At which strain along [11-20] under uniaxial stress does the transverse strain of FeNi3 (R-3m) reach 0.3 %, within 0.1 %? PBEsol calculations in VASP are used to find out. Only -2, -1, +1 and +2 % can be used as settings for the runs.

At -2 %, the first calculation yields 0.6 %. The current value is too high. It is known that a crystal that is stretched in one direction usually shrinks across it. Accordingly, -1 % comes next and yields 0.3 %. The tolerance is met, and the search concludes.